For ZnS (wurtzite), we look for the thickness of a film with (10-10) faces that brings the minimum direct gap to 2.21 eV, to within 0.01 eV, using PBEsol calculations in Quantum ESPRESSO. The available settings are limited to 6.6, 9.8, 13.1 and 16.4 Å.

We start at 9.8 Å, which gives 2.28 eV. Since the result is above the target and one run cannot show the way, the next run is at 6.6 Å. It comes out at 2.37 eV.

That step went the wrong way. At 16.4 Å, on the other side, the result is 2.21 eV. Close enough to 2.21 eV, so no further runs are needed.